The aim is to locate the biaxial strain in the (001) plane for which the volume per atom of Cs2TiCl6 (Fm-3m) comes to 30.741 Å³ within 0.050 Å³, using r2SCAN in GPAW 26.7.0. The choice is restricted to -0.8, 0, +0.8 and +1.6 %, since those are the only settings at which runs can be made.

The first run, at -0.8 %, gives 30.148 Å³. At this point the result is too low. We know that stretching a crystal usually gives it more volume, so the search moves to 0 %, and that run gives 30.399 Å³. Drawing a straight line through the two most recent points puts the target near +1.09 %, so the next run is at +0.8 %, the closest setting available, and it yields 30.644 Å³. The last step went the right way but not far enough, so the next run is further on at +1.6 %, giving 30.882 Å³. No available setting hits the target. The neighbouring settings +0.8 % and +1.6 % bracket 30.741 Å³, yet both miss it by more than the tolerance, with +0.8 % coming closest at 30.644 Å³. Interpolating linearly between them puts the target at roughly +1.13 %.

Putting the runs together in the order they were made gives the following table.

```
strain (%),volume per atom (Å³)
-0.8,30.148
0,30.399
0.8,30.644
1.6,30.882
```